Search over biaxial strain in the (001) plane for a target in-plane stress in TiTaNbC3 (I4mm)

The question for this part of the work was at what biaxial strain in the (001) plane the in-plane stress of TiTaNbC3 (I4mm) comes to 5.664 GPa, within 1.000 GPa. We answered it with r2SCAN calculations in VASP 6.6.1. The calculations could only be carried out at -1.6, -0.8, +0.8 and +1.6 %, so the answer has to be read from these settings.

Our starting point was -0.8 %, where the calculation gave -6.186 GPa.

Since more stretching needs more tensile stress, and the value found so far was too low, the search shifted to +0.8 %, where the result was 5.550 GPa.

This lies within the tolerance, so the search ended here after two runs.